# Selecting from films that contain aluminium by ionisation energy

The task: find one of 17 films that contain aluminium whose ionisation energy is 5.054 eV, within 0.060 eV. We calculate candidates one by one with r2SCAN in GPAW.

We already know the band gap of every candidate from earlier calculations. Here they are.

| candidate | crystal structure | film | band gap (eV) |
|---|---|---|---|
| Al4GaSb5(010) | Imm2 | 10.9 Å | 0.832 |
| AlInSbP(11-20) | R3m | 6.5 Å | 0.674 |
| AlInO3(11-20) | R3m | 9.7 Å | 1.877 |
| AlGa4As5(010) | Cm | 8.1 Å | 1.373 |
| AlIn2Sb3(100) | I-4m2 | 9.1 Å | 1.001 |
| AlGaBAs3(11-20) | P3m1 | 7.7 Å | 1.082 |
| AlInAsP(100) | Pmn2_1 | 10.2 Å | 1.427 |
| AlInAs2(11-20) | R3m | 8.4 Å | 1.556 |
| Al3Sb2As(010) | Imm2 | 6.4 Å | 0.450 |
| Al2Si2O7(001) | C2/c | 4.4 Å | 4.538 |
| GaAlAs2(010) | Cm | 10.0 Å | 1.751 |
| NaAlGe(100) | P4/nmm | 8.3 Å | 0.190 |
| AlGaInAs3(10-10) | P6_3mc | 10.6 Å | 1.172 |
| Al4As3P(010) | Cm | 7.9 Å | 2.132 |
| Al4GeO8(001) | C2/m | 22.7 Å | 2.825 |
| AlIn2SbAs2(100) | Imm2 | 4.3 Å | 1.627 |
| Al2InP3(11-20) | P3m1 | 4.0 Å | 2.522 |

Earlier data on films that contain aluminium show a trend. Those with a larger band gap mostly also have a higher ionisation energy. We let this trend guide the search.

The search begins with AlIn2SbAs2(100), at an ionisation energy of 5.331 eV. The result lies above the target. The next candidate needs a smaller band gap. We take AlGaInAs3(10-10) (1.172 eV) and get 5.087 eV. So this crystal is the one we want. The search ends.